Search for the biaxial strain in its plane that gives AgF (single layer) a target ionisation energy

At which biaxial strain in its plane does AgF (single layer) have an ionisation energy of 5.41 eV? A deviation of up to 0.02 eV is accepted. The search uses LAK calculations run in VASP. The set of accessible settings is limited to -2, -1, 0, +1 and +2 %.

At −1 %, the first run gives 5.24 eV. This is below the target. A second point is needed to see the trend. It is taken at −2 % and gives 5.18 eV. A straight line through the last two runs reaches the target at about +1.8 %. The nearest available setting is +2 %. It gives 5.52 eV. By a straight line through the last two points, the target lies near +0.7 %. +1 % is the nearest setting available. It yields 5.48 eV. The target lies between the results at −1 % and +1 %. The next run is at 0 %, between the two. It gives 5.37 eV. The settings 0 % and +1 % are neighbours in the range. The target of 5.41 eV lies between their results. Neither result is within the tolerance. The closer one is 0 %, with 5.37 eV. A straight line between the two results reaches the target at about +0.4 %.